### Maximum zone-centre phonon frequency without LO shift of LaRh3B (Pm-3m) as a function of strain along [001] under uniaxial stress

Goal: the strain along [001] under uniaxial stress where LaRh3B (Pm-3m)'s maximum zone-centre phonon frequency without LO shift comes to 492.67 cm⁻¹, within 0.90 cm⁻¹. Calculations are done with PBEsol in the unnamed code. Runs are possible only at 0, +0.75, +1.5 and +2.25 %.

Start at 0 %. The result is 487.09 cm⁻¹. The first value was too low, and it came from an end setting. Only one direction is open. The next run uses +1.5 % and gives 499.01 cm⁻¹. A straight line through the last two runs reaches the target at about +0.70 %. The nearest available setting is +0.75 %. It gives 493.15 cm⁻¹. That is close enough. The search took three runs.